We want to know at what biaxial strain in the (001) plane the maximum zone-centre phonon frequency without LO shift of MgZn2O3 (I-4m2) comes to 605 cm⁻¹, give or take 3 cm⁻¹. To find out, we run PBEsol in VASP 6.6.1. You can pick from -2.4, -1.2, 0, +1.2 and +2.4 %, and no other settings are possible for the runs.

The first run, at 0 %, gives 579 cm⁻¹. Too low so far. To see which way the value moves, we try -2.4 % and get 604 cm⁻¹. The result lies within the tolerance, which completes the search.